This memo records a search for the pressure at which Si5GeN8 (R-3m) reaches a band gap of 2.39 eV, give or take 0.01 eV. All runs use PBEsol in GPAW. For this check, calculations are possible at 0, 3, 6, 9 and 12 GPa only, and I cannot add intermediate settings.

A first calculation at 0 GPa yields 2.35 eV. I began at one end of the available settings. The value was too low, so the only settings left to try were on one side, and I continued with 6 GPa. It gave 2.43 eV. A linear estimate from the last two points puts the target near 3.0 GPa. I ran the closest setting, 3 GPa, and got 2.39 eV. That meets the target within tolerance. I ended the search after three runs.

For reference, I have collected all runs in the table that follows, in the order in which they were made.

```
pressure (GPa)  band gap (eV)
0                        2.35
6                        2.43
3                        2.39
```